### Progress report: share of In replaced by Sn and the volume per atom of Sc3InB (Pm-3m)

The question for Sc3InB (Pm-3m) is at which share of In replaced by Sn its volume per atom reaches 19.53 Å³, within 0.02 Å³. I am answering it with PBEsol calculations in VASP. My runs are restricted to 0, 33.3, 66.7 and 100 %.

My first calculation was at 0 %. The result is 19.95 Å³.

Since the first value, taken at one end of the available settings, was too high, the remaining candidates all lie on a single side. Next comes 66.7 %, and it gives 19.64 Å³.

On a linear estimate through the last two runs, the target lies at about 90 %. I used 100 %, the nearest available, and obtained 19.52 Å³.

This result lies within the tolerance, and I ended the search at this point.